## Finding a crystal with a chosen density among crystals of three elements

Search over 12 crystals of three elements for a density of 5.2 g/cm³, within 0.3 g/cm³. One PET-OMAD-S calculation per candidate, run in UPET 0.3.1. Candidates with their known mean atomic mass:

```
candidate  structure  mean atomic mass (u)
In2BiSb         P4mm                   140
LaGaSe3         R-3c                    89
TiTaN2      I4_1/amd                    64
ScNbB4        P6/mmm                    30
AlIn2As3        Imm2                    80
Mg6HgTe7         R3m                    89
HfTi3N2       Pmn2_1                    58
HfTa3C4       I4/mmm                    96
Sc3Al2N5        R-3m                    26
SrMg2Si2       P-3m1                    38
Zr4AlN3     P6_3/mmc                    54
Ge3SnO8         Immm                    39
```

The choice of candidates follows a trend seen earlier for crystals of three elements. Those with a higher mean atomic mass mostly have a higher density.

First candidate: Zr4AlN3, density 6.5 g/cm³. To bring the value down, Ge3SnO8 is chosen for its lower mean atomic mass (39 u). Result: 6.4 g/cm³. Too high, so a crystal with a lower mean atomic mass is next: Sc3Al2N5 (mean atomic mass 26 u). It gives 4.3 g/cm³. Linear estimate: target near mean atomic mass 32 u. ScNbB4, at 30 u, is closest among those left and gives 5.4 g/cm³. This crystal matches the target within the tolerance, which ends the search after four runs.